# Search over pressure for a wanted mean nearest-neighbour distance of FeReAs (P-62m)

For FeReAs (P-62m), the pressure was sought at which the mean nearest-neighbour distance equals 2.3658 Å, within 0.0010 Å. The answer was obtained from MACE-MPA-0 calculations in MACE 0.3.16. The answer has to be looked for among 0, 2.5, 5, 7.5 and 10 GPa, since runs are possible at these settings only.

The first run, at 0 GPa, gave 2.3849 Å. The run so far gave a value that is too high, and pressure usually brings the atoms closer together. This points towards 5 GPa, which was run next and gave 2.3751 Å.

The last two runs, joined by a straight line, reach the target at about 9.7 GPa. The run at 10 GPa, the nearest available setting, gave 2.3652 Å. This lies within the tolerance, and the search was stopped after three runs.